# Finding the share of P replaced by Sb that gives Na3P (I4/mmm) a target volume per atom

The task is to find the share of P replaced by Sb at which Na3P (I4/mmm) has a volume per atom of 24.4 Å³, to within 0.3 Å³. The calculations use PET-MAD-S 1.6 in UPET. The available settings are 0, 33.3, 66.7 and 100 %, and no others can be used for a run.

At 100 %, the starting point, the result is 25.7 Å³.

With the first run at one end of the range giving too high a value, the search can only continue toward the other end. The next step is 66.7 %, which yields 24.3 Å³.

Since this lies within the tolerance, we stop here.